Locating a target minimum optical phonon frequency among crystals of space group R3m that contain tellurium

One candidate at a time, the minimum optical phonon frequency of 9 crystals of space group R3m that contain tellurium is calculated with SevenNet-0 in SevenNet until one lies within 1.0 cm⁻¹ of 41.0 cm⁻¹.

Earlier calculations give the volume per atom of each candidate, as listed below.

| candidate | volume per atom (Å³) |
|---|---|
| CrAgTeSe | 23.6 |
| CdPbTeSe | 29.1 |
| Na2Li2TeSe | 25.6 |
| ZnBe2Cd2Te5 | 29.1 |
| LiScTe2 | 34.1 |
| Cd5Te4Se | 35.1 |
| Zn5Te4Se | 28.4 |
| HgPbTeSe | 38.7 |
| ZnHgTeS | 28.2 |

For crystals of space group R3m that contain tellurium, earlier results point to a link: a larger volume per atom usually comes with a lower minimum optical phonon frequency. The search uses this as a guide.

First in line is Cd5Te4Se, whose minimum optical phonon frequency is 19.4 cm⁻¹. With the result too low, ZnHgTeS is chosen for its smaller volume per atom of 28.2 Å³. It yields 41.8 cm⁻¹. This crystal is the one the search was looking for, found after two runs.